## Locating the biaxial strain in the (0001) plane at which Al4C3 (R-3m) reaches a target mean nearest-neighbour distance

At which biaxial strain in the (0001) plane does the mean nearest-neighbour distance of Al4C3 (R-3m) reach 1.9965 Å, within 0.0020 Å? This is answered with PBE calculations in VASP 6.6.1. Runs are available only at 0, +1.5, +3 and +4.5 %.

At 0 % the result is 1.9743 Å. The value is too low. Since stretching a crystal usually moves its atoms apart, the next setting is +1.5 %, which gives 1.9852 Å. By a linear estimate the target lies at about +3.1 %. The next run is at the nearest available setting, +3 %: 1.9958 Å. The target was 1.9965 Å. This result is within tolerance, and the search stops here.